At which pressure does SnC (P6_3mc) reach a density of 7.09 g/cm³, within 0.03 g/cm³? This is determined by calculations with PBEsol in VASP 6.6.1. The permitted settings are 0, 3, 6 and 12 GPa. No other values can be requested.

A first calculation at 0 GPa gives 6.81 g/cm³. 6 GPa is chosen next. The value so far is too low, and pressure raises the density. The run with 6 GPa gives 7.10 g/cm³. This value meets the target within the tolerance, and the search is finished after two runs. Interpolation between runs places exactly 7.09 g/cm³ at about 5.79 GPa.